Matching a desired formation energy across crystals that contain sulfur

We sought which of 12 crystals that contain sulfur has a formation energy of -0.63 eV/atom, within 0.04 eV/atom, calculating the formation energy one candidate at a time with r2SCAN+rVV10 in VASP. The previously known mean atomic masses of the candidates are collected in the following table.

| candidate | structure | mean atomic mass (u) |
|---|---|---|
| Ta4TeS7 | R3m | 89.7 |
| Tl3AsSeS2 | Cm | 118.7 |
| BeS | P-3m1 | 20.5 |
| Ge2Sb2S5 | P-3m1 | 61.0 |
| ZnPb3Se2S2 | Cm | 113.6 |
| SO2 | Aea2 | 21.4 |
| GeSb2S4 | R3m | 63.5 |
| Pt3Te2Se2S2 | P3m1 | 118.1 |
| HgSnS2 | R3m | 95.9 |
| Mg3Bi2S2Cl8 | C2/m | 55.9 |
| ZnS | Cmcm | 48.7 |
| Sn4TeSeS2 | Pm | 93.2 |

Earlier results for crystals that contain sulfur show that those with a higher mean atomic mass mostly have a higher formation energy. This guides the choice among the candidates. Calculated first, HgSnS2 has a formation energy of -0.27 eV/atom. As the result is too high, GeSb2S4 was taken next because of its lower mean atomic mass, 63.5 u, and it gives -0.26 eV/atom. The value for GeSb2S4 departs further from the target, against the expected trend, so the mean atomic mass is evidently not the only factor. Being too high, this led us to a candidate with a lower mean atomic mass, namely SO2 (21.4 u), for which the calculation gives -1.15 eV/atom. On a linear estimate from the two most recent results, the target corresponds to a mean atomic mass near 46.0 u. The closest remaining candidate is ZnS, at 48.7 u. Its result is -0.64 eV/atom. As this value agrees with -0.63 eV/atom within the tolerance, this is the crystal sought, and the search ends here.